The aim of this numerical experiment is to find the biaxial strain in the (001) plane at which the minimum direct gap of Ba2ZrSnO6 (P4/mmm) reaches 4.335 eV, within 0.007 eV, using HSE06@PBE calculations in GPAW. Before these calculations, the crystal structures had been relaxed with PBEsol. The setup permits computations at -0.5, 0, +0.5 and +1 %, and no further settings are included in the series.

We begin at 0 %, where the calculation yields 4.287 eV. Since the value is too low and a single point cannot indicate which way to proceed, a second run at +1 % follows. It gives 4.189 eV. From a straight line through the last two points, the target should lie at about -0.49 %. The closest setting that can be used is -0.5 %, which yields 4.333 eV. That is close enough to the target, so the search stops at this point, having taken three runs.

The runs described above are listed in the table below in the order in which they were carried out.

<table>
<tr><th>strain (%)</th><th>minimum direct gap (eV)</th></tr>
<tr><td>0</td><td>4.287</td></tr>
<tr><td>1</td><td>4.189</td></tr>
<tr><td>-0.5</td><td>4.333</td></tr>
</table>